**Locating the biaxial strain in the (0001) plane at which NaN3 (R-3m) attains a given volume per atom**

The biaxial strain in the (0001) plane at which the volume per atom of NaN3 (R-3m) attains 14.9 Å³, within 0.1 Å³, was located by means of PBEsol calculations in VASP. Runs are available at -1.6, -0.8, 0, +0.8 and +1.6 % and at no other settings.

At 0 %, the initial run gave a value of 14.6 Å³.

The current result was too low, and given that stretching a crystal usually gives it more volume, the appropriate next setting was +0.8 %. This run returned 14.7 Å³.

From a linear estimate through the last two runs, the target should be reached at roughly +2.40 %. At +1.6 %, the closest accessible setting, the value was 14.9 Å³.

The result is within the tolerance, and no further runs were needed. In total the search took three runs.

For reference, the runs described above are summarised below in chronological order.

```
strain (%)  volume per atom (Å³)
0                           14.6
0.8                         14.7
1.6                         14.9
```